This section describes a search for the strain along [0001] under uniaxial stress at which the calculated mean nearest-neighbour distance of Sc2AlGa3N6 (P3m1) equals 2.1499 Å within 0.0009 Å. All runs used MACE-MPA-0 as implemented in MACE. Runs are available at -2, -1, 0, +1 and +2 % and at no other settings.

At +1 %, the calculated value is 2.1447 Å. Given that stretching a crystal usually moves its atoms apart, and that the value found so far is too low, the search continues at +2 %. The result there is 2.1495 Å. As this falls within the tolerance, the search stops, having taken two runs in total.